Tuning the density of W2MoO9 (Cmmm) by biaxial strain in the (001) plane

Using VASP with PBE, we searched for the biaxial strain in the (001) plane that brought the density of W2MoO9 (Cmmm) to 5.425 g/cm³, within a tolerance of 0.010 g/cm³. Only the settings -1, -0.5, 0, +0.5 and +1 % were available for the calculations.

A first calculation was performed at 0 % and yielded 5.480 g/cm³. It is known that stretching a crystal usually lowers its density. As the current value was too high, +1 % was tried next and yielded 5.378 g/cm³. A straight line through the last two runs reached the target at about +0.54 %. The nearest available setting, +0.5 %, gave 5.429 g/cm³. This value fell within the tolerance, so the search was concluded after three runs.

The following table records every run described above, in chronological order.

| strain (%) | density (g/cm³) |
|---|---|
| 0 | 5.480 |
| 1 | 5.378 |
| 0.5 | 5.429 |